We are looking for a crystal with a defect formation energy of 3.14 eV, give or take 0.20 eV, among 16 point defects in crystals that contain silicon. Each candidate is calculated in turn with LDA, using CP2K. The table below gives the maximum shift of a host atom of every candidate, taken from earlier calculations.

| candidate | crystal structure | defect | max. shift of a host atom (Å) |
|---|---|---|---|
| SiGe2Sn | P3m1 | Ge-on-Si antisite (next to 1 Ge and 3 Si), cell of 32 atoms | 0.04 |
| SiGe5Sn2 | R3m | Ge-on-Sn antisite (next to 1 Ge and 3 Sn), cell of 32 atoms | 0.15 |
| Si2GeN4 | Cc | H interstitial, cell of 29 atoms | 0.13 |
| NaAlSi | P4/nmm | Al-on-Na antisite, cell of 24 atoms | 0.09 |
| Si3Sn | P-4m2 | Sn interstitial, cell of 33 atoms | 2.55 |
| CoNi3Si8 | Pm-3m | Ni vacancy, cell of 23 atoms | 0.08 |
| Si5Ge2SnC4 | Cm | C vacancy (site 2 of 4), cell of 23 atoms | 0.21 |
| SiGe5 | Imm2 | Ge vacancy (next to 2 Ge and 2 Si), cell of 29 atoms | 0.38 |
| SiSnS4 | P-4m2 | S vacancy (next to 2 Sn), cell of 23 atoms | 0.23 |
| Si2Ge3Sn | I-4m2 | Sn-on-Ge antisite (next to 2 Si and 2 Sn), +1% biaxial strain in the (001) plane, cell of 54 atoms | 0.11 |
| Si14GeSn | Cm | Si vacancy (site 5 of 10), cell of 31 atoms | 1.12 |
| CoSi2 | fluorite | Si-on-Co antisite, cell of 24 atoms | 0.14 |
| SiGe2SnO8 | P2 | Si-on-Ge antisite (site 1 of 2), cell of 24 atoms | 0.08 |
| ZrSi2Ge2SnN8 | Pm | Si-on-Ge antisite (site 2 of 2), cell of 28 atoms | 0.10 |
| MoSiC2 | P6_3mc | C interstitial, cell of 33 atoms | 0.68 |
| Si2C | P3m1 | C-on-Si antisite (next to 4 C), cell of 24 atoms | 0.23 |

For point defects in crystals that contain silicon, earlier data show a higher defect formation energy mostly accompanying a larger maximum shift of a host atom. That trend informs which candidate comes next. The first candidate is the H interstitial in Si2GeN4, and its defect formation energy comes out as 2.34 eV. The value falls short, so we pick the Ge vacancy in SiGe5, with a larger maximum shift of a host atom of 0.38 Å. Result: 3.18 eV. That is the one. Two runs in all.